I search for the biaxial strain in the (0001) plane that gives SiGe (R-3m) a mean nearest-neighbour distance of 2.3899 Å (tolerance 0.0010 Å), calculating with PBEsol in GPAW 26.7.0. The settings available to me are -0.75, 0, +0.75 and +1.5 %, and no others.

At 0 % the first run gives 2.3969 Å. Stretching a crystal usually moves its atoms apart. With the current value too high, that points me to -0.75 %, and the run there gives 2.3897 Å. That is within the tolerance, so I stop here after two runs. By interpolation between runs, I put the exact crossing of 2.3899 Å at about -0.729 %.